**A search of films that contain cobalt for a given net spin moment per atom**

The task is to find, among 8 films that contain cobalt, one with a net spin moment per atom of 2.104 μB ± 0.080 μB. Candidates are calculated one after another with r2SCAN in VASP 6.6.1. The structures used here had been relaxed beforehand with a different method, PBE. Before the search starts, the density of states near the Fermi level of the candidates is already available from earlier calculations. The values are collected here.

<table>
<tr><th>candidate</th><th>crystal structure</th><th>film</th><th>DOS within 0.2 eV of the Fermi level (states/eV per atom)</th></tr>
<tr><td>Al2CoRh(110)</td><td>P4/mmm</td><td>8.3 Å</td><td>0.3</td></tr>
<tr><td>CoAg(10-10)</td><td>R-3m</td><td>5.5 Å</td><td>0.7</td></tr>
<tr><td>Co2Cu4Ag(100)</td><td>C2/m</td><td>15.8 Å</td><td>0.5</td></tr>
<tr><td>ZrTiCoSi2(100)</td><td>I-4m2</td><td>5.7 Å</td><td>0.5</td></tr>
<tr><td>Fe3CoNi2(010)</td><td>C2/m</td><td>3.6 Å</td><td>1.0</td></tr>
<tr><td>FeCo(11-20)</td><td>WC type</td><td>8.7 Å</td><td>0.5</td></tr>
<tr><td>Co2PtRuSi4(100)</td><td>–</td><td>9 Å, Pt at the surface</td><td>0.4</td></tr>
<tr><td>CoNiCuSn(010)</td><td>P2_1/m</td><td>4.3 Å</td><td>0.7</td></tr>
</table>

Earlier results for films that contain cobalt show that those with a higher density of states near the Fermi level mostly have a larger net spin moment per atom. This guides the choice of the next candidate. Candidate 1 is Co2Cu4Ag(100), giving 0.535 μB. Because the last result falls short of the target, Fe3CoNi2(010) is taken next for its higher density of states near the Fermi level of 1.0 states/eV per atom. Its result is 2.132 μB. The deviation is within the tolerance. The crystal sought has therefore been found after two runs.